Hf2N (rutile): mean nearest-neighbour distance against biaxial strain in the (001) plane

The mean nearest-neighbour distance of Hf2N (rutile) should come to 2.2341 Å, within 0.0004 Å. Runs with PBEsol in GPAW 26.7.0 search for the biaxial strain in the (001) plane that gives it. The only available settings are 0, +1.2, +2.4 and +3.6 %.

The search starts at 0 %, which gives 2.2160 Å.
The current result is too low. This points to +1.2 %, because stretching a crystal usually moves its atoms apart, and the run at +1.2 % gives 2.2319 Å.
The last step went the right way but not far enough, so the next run goes further, to +2.4 %: 2.2343 Å.
This meets the target of 2.2341 Å within tolerance, and no further runs are needed.
Interpolation between the runs puts exactly 2.2341 Å at about +2.30 %.